Biaxial strain in the (0001) plane needed for a chosen volume per atom in Si4GeSn3 (P3m1)

The volume per atom of Si4GeSn3 (P3m1) should come to 25.02 Å³, give or take 0.07 Å³. We vary the biaxial strain in the (0001) plane and compute the volume per atom with r2SCAN in VASP. The search is limited to -1.6, -0.8, 0, +0.8 and +1.6 %. Runs at other settings are not possible.

First run: 0 %, giving 25.68 Å³. The current value is too high, and stretching a crystal usually gives it more volume. We therefore try -1.6 % and get 25.02 Å³. That is close enough to 25.02 Å³. The search stops after two runs.